# A screen of crystals that contain lead for a given band gap

Target: a band gap of 2.53 eV ± 0.08 eV, sought among 13 crystals that contain lead. Each candidate is a separate r2SCAN+rVV10 calculation in the unnamed code.

The table below lists the formation energy of each candidate, taken from earlier calculations.

| candidate | structure | formation energy (eV/atom) |
|---|---|---|
| ZnPbSe2 | P6_3mc | −0.633 |
| TaAlPb2O6 | Amm2 | −2.485 |
| HfAl2PbO6 | P4/mmm | −2.805 |
| BaPbO2 | R-3m | −1.615 |
| Sr2ZrPbO6 | P4mm | −2.748 |
| SnPbAs2 | R3m | −0.002 |
| HgPbS2 | I4/mcm | −0.377 |
| KNaLi6Pb2O8 | P1 | −1.701 |
| ScPbPCl2 | P-6m2 | −0.917 |
| Sn3Pb3Te2SeS3 | Cm | −0.506 |
| SiGePb | C2/m | 0.238 |
| ScPbAsBr2 | P-6m2 | −0.821 |
| Sc2PbTe4 | R-3m | −1.110 |

The choice was guided by earlier results for crystals that contain lead: where the formation energy is higher, the band gap is mostly smaller.

First candidate: Sc2PbTe4, 0.81 eV. As the result falls short of the target, the next candidate has a lower formation energy. HfAl2PbO6 (−2.805 eV/atom) yields 2.54 eV. The search ends with this crystal, whose result is within the tolerance.